A density of 3.29 g/cm³, within 0.07 g/cm³, is wanted from one of 10 crystals of space group Pm that contain phosphorus. Calculations with SevenNet-0 in SevenNet test the candidates one after another.

As a guide, here is the known mean atomic mass of every candidate.

```
candidate    mean atomic mass (u)
Mn3Co4WP4                    59.0
Ga6Sb2AsP3                   69.1
In6Sb2AsP3                   91.7
AlIn5P6                      65.6
Ga8Sb3As2P3                  72.9
Al6Sb2AsP3                   47.8
B6Sb2AsP3                    39.7
Al3GaAs2P2                   45.3
SiGe5P8                      45.6
In4Sb2AsP                   101.1
```

A guide for crystals of space group Pm that contain phosphorus: when the mean atomic mass is higher, the density is mostly higher. Earlier results show this. The first candidate is In4Sb2AsP. Its density comes out as 5.21 g/cm³. The value is too high. Next comes Ga8Sb3As2P3, whose mean atomic mass is lower, at 72.9 u. It gives 4.94 g/cm³. This lies above the target. We move to a lower mean atomic mass and pick Al6Sb2AsP3 (47.8 u). It gives 3.34 g/cm³. So this crystal is the one. The search took three runs.